Among 11 point defects in crystals that contain silicon, we search for one with a substitution energy of 3.459 eV, within 0.200 eV, calculating each candidate in turn with r2SCAN in the unnamed code. The following table collects the change in volume per atom of each candidate, as known from earlier calculations.

```
candidate  crystal structure                      defect  change in volume (%)
TaSi4C5                 P3m1  Ga-doped, cell of 40 atoms                -0.921
Ni3Si             Cu3Au type  Pd-doped, cell of 32 atoms                 1.637
ZnSiP2                 I-42d  Sb-doped, cell of 32 atoms                 2.769
WMoSi2Ge2               Amm2  Zr-doped, cell of 36 atoms                 1.713
CoSi2               fluorite  Na-doped, cell of 24 atoms                 2.908
MgSiO3                   R-3  Ga-doped, cell of 40 atoms                 1.971
BaPtSi3                 I4mm  Pd-doped, cell of 25 atoms                 0.256
UOs2Si2               I4/mmm  Bi-doped, cell of 40 atoms                 2.215
SiO2                    C2/c  Yb-doped, cell of 36 atoms                 7.428
WSi2                  I4/mmm  Ru-doped, cell of 27 atoms                 1.304
Si5Ge6Pb                P3m1  Bi-doped, cell of 36 atoms                 1.907
```

In earlier results for point defects in crystals that contain silicon, candidates whose change in volume per atom is larger mostly have a substitution energy that is higher. This guides which one the search tries.

Pd-doped BaPtSi3 goes first, with a substitution energy of 0.722 eV. The result falls short. The next candidate, Na-doped CoSi2, has a larger change in volume per atom of 2.908 % and yields 3.367 eV. That matches the target of 3.459 eV, and the search ends after two runs.